## Zr2HfNb2O10 (R-3m): setting the in-plane stress by adjusting the biaxial strain in the (0001) plane

The question was at which biaxial strain in the (0001) plane the in-plane stress of Zr2HfNb2O10 (R-3m) reaches 3.23 GPa, to within 0.50 GPa. I've tried to answer it with SevenNet-0 calculations in SevenNet 0.13.0. The set-up only allows runs at -2, -1, +1 and +2 %, so I can't check any intermediate values.

At -1 %, the starting point, the result was -2.47 GPa. Because more stretching needs more tensile stress, a value that is too low tells you which side of the range to search. I therefore went to +1 % and got 2.36 GPa.

That was the right direction but not far enough. Continuing to +2 % gave 4.61 GPa. None of the available settings gets within the tolerance. The target of 3.23 GPa sits between the results for +1 % and +2 %, adjacent settings, and the better of them is +1 % with 2.36 GPa. A linear interpolation suggests the target would be reached at about +1.4 %.

In case it's useful, here is the full set of runs, in the order they were done.

\begin{tabular}{lr}
\hline
strain (\%) & in-plane stress (GPa) \\
\hline
-1 & -2.47 \\
1 & 2.36 \\
2 & 4.61 \\
\hline
\end{tabular}